### Share of Si replaced by Sn as a means to set the band gap of Si3Ge3N8 (P-6)

For Si3Ge3N8 (P-6), the band gap is to reach 3.6 eV, within 0.1 eV. The share of Si replaced by Sn needed for this is found with HSE06 calculations in VASP. The structures used here come from an earlier relaxation with PBEsol. The available runs are limited to 0, 33.3, 66.7 and 100 %.

At 66.7 %, the first run gives 2.8 eV. This is below the target. A second run, at 100 %, is needed to find the direction. It gives 2.1 eV.

A straight line through the last two runs reaches the target at about 29 %. The nearest setting available is 33.3 %. It gives 3.6 eV. That is within the tolerance, so no further run is needed.